# Matching a required ionisation energy within a set of single layers

Our goal is a crystal with an ionisation energy of 9.7 eV, allowing 0.2 eV either way. There are 11 single layers to choose from, and each calculation, done with HSE06@PBE in GPAW 26.7.0, covers one of them. The structures used here were relaxed beforehand with PBEsol.

Earlier calculations give the band gap for each candidate, as listed here.

| candidate | band gap (eV) |
|---|---|
| AlBAs2 | 2.2 |
| Bi4Sb4Te4Se7S | 1.4 |
| SrBiS2F | 1.2 |
| HgSbSe3 | 1.2 |
| ZnTeO4 | 3.8 |
| MoS3 | 1.2 |
| CaAl2S4 | 2.9 |
| ZrF2 | 2.3 |
| ZrCl2 | 1.5 |
| ZnSiBr6 | 3.6 |
| SnO2 | 4.4 |

To choose the next candidate, we use a trend from earlier results for single layers: where the band gap is larger, the ionisation energy is mostly higher too.

As a first try we take ZrCl2. The calculated ionisation energy is 4.0 eV. Being below the target, the result points to a larger band gap. For SnO2 (band gap 4.4 eV), the calculation gave 9.7 eV. So this crystal is the one we were looking for.